Calculations with PBEsol, run in VASP 6.6.1, are used to find the biaxial strain in the (10-10) plane at which LiNbO3 (R3c) has a volume per atom of 10.82 Å³ to within 0.02 Å³. The choice of setting is confined to 0, +0.8, +1.6 and +2.4 %.

First run: 10.51 Å³ at 0 %. So far the value is too low. It is known that stretching a crystal usually gives it more volume. Accordingly, +1.6 % is tried next and gives 10.74 Å³. A straight line through the last two runs reaches the target at about +2.16 %. The nearest available setting is +2.4 %, which gives 10.86 Å³. The target of 10.82 Å³ sits between the results for +1.6 % and +2.4 %, two neighbouring settings, and neither is close enough. +2.4 % gives the nearer value, 10.86 Å³. A linear fit between the two suggests about +2.13 %.